# Finding the right biaxial strain in its plane for a target film height of Bi4Te3S3 (single layer)

Using PBE+D3(BJ) in SIESTA 5.4.2, we search for the biaxial strain in its plane that gives Bi4Te3S3 (single layer) a film height of 7.691 Å, within a tolerance of 0.010 Å. Calculations can be done at 0, +0.8, +1.6 and +2.4 % and at no other settings.

The first run, at 0 %, gives 7.890 Å. We started at the edge of the range and landed too high. From here the search can only go one way, so we try +0.8 %. This gives 7.824 Å. Drawing a straight line through the last two results, we expect the target at about +2.41 %. At +2.4 %, the nearest setting we can use, the result is 7.689 Å. This lands close enough to 7.691 Å, and we stop.